Using GPAW with r2SCAN, we search for the pressure at which the mean nearest-neighbour distance of ScN (rock salt) equals 2.2391 Å to within 0.0010 Å. Keep in mind that runs are possible at 0, 1.5, 3 and 6 GPa and at no other settings.

A first run at 0 GPa gives a value of 2.2493 Å.

We know that pressure usually brings the atoms closer together. With the current value too high, this points to 3 GPa as the next setting, and the run there gives 2.2390 Å.

That lies close enough to the target of 2.2391 Å, and the search is complete after two runs.

By interpolation between the runs, the exact value 2.2391 Å corresponds to about 2.97 GPa.